The aim is to find the strain along [0001] under uniaxial stress at which the mean nearest-neighbour distance of Pb2SeS (R-3m) comes to 3.0576 Å, within 0.0007 Å, using MACE-MPA-0 calculations in MACE 0.3.16. Calculations can be carried out only at the following settings: 0, +1.5, +3 and +4.5 %.

Starting at 0 %, the result is 3.0437 Å. Because stretching a crystal usually moves its atoms apart, a value that is too low indicates which side to search next. The choice is +3 %, giving 3.0529 Å. The last two runs, joined by a straight line, put the target near +4.5 %. +4.5 % is the closest available setting and gives 3.0581 Å. Here the result falls within the tolerance, which concludes the search.